This section searches 11 antimony-doped crystals for a crystal with a substitution energy of 4.10 eV, allowing a deviation of 0.07 eV. Calculations with r2SCAN in the unnamed code are carried out for one candidate after another. The following table summarizes the change in volume per atom of the candidates, as obtained in earlier calculations.

| candidate | crystal structure | defect | change in volume (%) |
|---|---|---|---|
| Si5Ge7 | C2 | Sb-doped, cell of 36 atoms | 1.2 |
| Pb6Te2Se3S | P3m1 | Sb-doped, cell of 36 atoms | -0.1 |
| Si2GeSnC2 | P3m1 | Sb-doped, cell of 54 atoms | 1.0 |
| HfSiC2 | P6_3mc | Sb-doped, +0.8% biaxial strain in the (0001) plane, cell of 32 atoms | 1.4 |
| CdCu2SiS4 | Pmn2_1 | Sb-doped, cell of 32 atoms | 3.4 |
| Mg2ZnO3 | P-3m1 | Sb-doped, cell of 36 atoms | 6.0 |
| Al2Ga2AsPN2 | P2 | Sb-doped, cell of 32 atoms | 2.5 |
| HfSi2 | Cmcm | Sb-doped, cell of 30 atoms | 2.1 |
| GaAs | zinc blende | Sb-doped, cell of 32 atoms | 3.1 |
| Zr5TaGe4 | P4/m | Sb-doped, cell of 30 atoms | 1.4 |
| Ir4SiGe3 | R3 | Sb-doped, cell of 32 atoms | 2.5 |

In earlier results for antimony-doped crystals, those with a larger change in volume per atom mostly had a higher substitution energy. The search relies on this trend when choosing candidates.

1. The search begins with Sb-doped Ir4SiGe3, and the calculation gives 1.62 eV.
2. Since the result is below the target, a crystal with a larger change in volume per atom is chosen next. This is Sb-doped Mg2ZnO3, whose change in volume per atom is 6.0 %, and its result is 4.12 eV.

That result is within the tolerance, so this is the crystal that was sought.